Screening crystals that contain silver by Fermi velocity

The question is which of 10 crystals that contain silver has a Fermi velocity of 6.3 ×10⁵ m/s, within 0.2 ×10⁵ m/s. The Fermi velocity is calculated with MS2 in VASP 6.6.1, one candidate at a time. Structural relaxation was done separately, with PBEsol, prior to the calculations reported here.

What is known beforehand is the mean atomic mass of each candidate, as given below.

| candidate | mean atomic mass (u) |
|---|---|
| In2AgN (P4/mmm) | 87.9 |
| AgMo (Cmme) | 101.9 |
| AgHg2N (P4/mmm) | 130.8 |
| LiAg2Bi (Heusler) | 107.9 |
| CoCuAg2 (Pmm2) | 84.6 |
| NiAg (R-3m) | 83.3 |
| AgW (Cmme) | 145.9 |
| AgAu2Sn (P-6m2) | 155.1 |
| TiInAg2 (Heusler) | 94.6 |
| CuAg2Sn (Heusler) | 99.5 |

Within crystals that contain silver, previous results suggest that a higher mean atomic mass usually comes with a higher Fermi velocity, so the mean atomic mass serves as a guide.

The search opens with AgAu2Sn, for which the result is 8.1 ×10⁵ m/s.

To bring the result down, a crystal with a lower mean atomic mass is needed, and AgHg2N, with a mean atomic mass of 130.8 u, gives 6.3 ×10⁵ m/s.

The value is close enough to the target of 6.3 ×10⁵ m/s, so the search ends with this crystal.